Target: Young's modulus of ZnSe (zinc blende) equal to 48 GPa ± 2 GPa, varying the share of Zn replaced by Cd. Method: PET-OMAD-S, run in UPET 0.3.1. Calculations are available only at the following settings: 0, 25, 50, 75 and 100 %.

Starting at 25 %, the result is 65 GPa.

This is too high. A single run does not show the direction of change, so a second run is made at 75 %, giving 49 GPa. With this result the target of 48 GPa is reached within the tolerance, and the search stops.